Tuning the strain normal to the plane of BaSrHN (Cm) by biaxial strain in the (010) plane

Question: at which biaxial strain in the (010) plane does the strain normal to the plane of BaSrHN (Cm) reach -0.55 %, within 0.10 %? The answer is obtained from r2SCAN calculations in VASP 6.6.1. Calculations are available only at -2, -1, +1 and +2 %.

The search begins at -2 % with a result of 1.12 %.

It is known that a crystal that is stretched in a plane usually gets thinner across it. As the value so far is too high, the search continued with +1 %. The result was -0.49 %. This satisfies the tolerance for the target value -0.55 %, and the search ends after two runs.